The aim is to find the biaxial strain in the (001) plane at which Al2GaInS5O (P1) has a mean nearest-neighbour distance of 2.1545 Å, within 0.0010 Å. The mean nearest-neighbour distance is calculated with SevenNet-l3i5 in SevenNet 0.13.0. The available settings are restricted to -3, -1.5, 0, +1.5 and +3 %.

At 0 %, the first calculation yields 2.1671 Å. -1.5 % is chosen next because the value so far is too high and stretching a crystal usually moves its atoms apart. It gives 2.1610 Å.

By a linear estimate through the last two points, the target lies at about -3.1 %. The next run uses -3 % and yields 2.1550 Å. With this result inside the tolerance of the target, the search is complete.